Goal: a lattice parameter a of 6.515 Å for Pd2Si (P-62m), within 0.003 Å, by tuning the share of Si replaced by Ge. Calculations: SevenNet-l3i5 in SevenNet. My runs have to be done at one of 0, 5.56, 11.11 and 16.67 %.

Run 1 at 16.67 %: 6.549 Å. My starting point was already at the end of the range, and the result there was too high. That leaves only one direction to go, so the next run was 5.56 %, which gave 6.513 Å. 5.56 % gives 6.513 Å and meets the target of 6.515 Å. Total: two runs. For exactly 6.515 Å, interpolation between runs gives a setting of about 6.18 %.